Adjustment of thickness of a film with (10-10) faces to meet a mean nearest-neighbour distance specification for GaAs (wurtzite)

Question: at which thickness of a film with (10-10) faces does the mean nearest-neighbour distance of GaAs (wurtzite) reach 2.416 Å, within 0.001 Å? Calculations with r2SCAN in VASP are used to answer it. Runs are available only at 3.4, 6.9, 10.3 and 13.7 Å.

A first calculation at 3.4 Å returns 2.401 Å.

Too low at the extreme setting means every candidate left lies on one side of it. The next run uses 6.9 Å and returns 2.402 Å.

Right direction, but short of the target. Going on to 10.3 Å gives 2.416 Å.

That is within tolerance of the target, so the search stops here.